At what biaxial strain in the (0001) plane does the density of Be (hcp) reach 1.942 g/cm³, within 0.004 g/cm³? Calculations with PET-OMAD-S in UPET answer this. Runs are available only at -0.8, 0, +0.8 and +1.6 %.

The first run, at 0 %, gives 1.913 g/cm³.

The value so far is too low. It is known that stretching a crystal usually lowers its density. The next setting is therefore -0.8 %. It gives 1.942 g/cm³.

This lies close enough to the target of 1.942 g/cm³. The search stops after two runs.